Setting the minimum direct gap of Si3Sn (Fmm2) through the thickness of a hydrogen-capped film with (010) faces

The task is to find the thickness of a hydrogen-capped film with (010) faces at which Si3Sn (Fmm2) has a minimum direct gap of 0.720 eV, within 0.050 eV, using PBE in CP2K. Before these calculations, the structures had been relaxed with PBEsol. Calculations are available only at the following settings: 4.8, 9.6, 14.4 and 19.2 Å.

A first run is made at 19.2 Å. It gives 0.556 eV.

Since the first run sat at the edge of the available settings and fell short, the next run uses 14.4 Å from the remaining side. The result is 0.690 eV. This is within the tolerance, which ends the search after two runs.